Pressure required for a target band gap in H10C14SNO (P2_1/c)

The pressure at which the band gap of H10C14SNO (P2_1/c) reaches 1.10 eV, within 0.01 eV, is sought by calculations with optB88-vdW in SIESTA 5.4.2. All structures had previously been relaxed using r2SCAN+D3(BJ). Only the settings 0, 0.5, 1, 1.5 and 2 GPa are available for runs.

A first run is made at 0 GPa and gives 1.18 eV. 1 GPa was chosen next and gave 1.13 eV. It was selected because the first run, made at an extreme setting, gave a value that was too high, which leaves only the settings on one side. A linear estimate from the last two runs places the target at about 1.60 GPa. The run is made at 1.5 GPa, the nearest available setting, and gives 1.10 eV. This lies within the tolerance of the target, and the search is stopped here.

A complete list of the runs, in the order in which they were carried out, is given below.

```
pressure (GPa),band gap (eV)
0,1.18
1,1.13
1.5,1.10
```